**Zr2HfTiO8 (C222): adjusting biaxial strain in the (001) plane to obtain a required effective electron mass**

This brief records a search for the biaxial strain in the (001) plane that brings the effective electron mass of Zr2HfTiO8 (C222) to 0.88 mₑ, to within 0.01 mₑ, using PBEsol as implemented in VASP. Results can be obtained at 0, +1, +2 and +3 %. Intermediate or additional settings are not available.

The run at +1 % returns 0.85 mₑ. Being too low, the result calls for a second run to establish the direction. At +3 %, the value is 0.92 mₑ.

From the last two runs, a linear estimate puts the target at approximately +1.9 %. The nearest setting that can be used is +2 %, which gives 0.88 mₑ. With this result inside the tolerance, the search stops.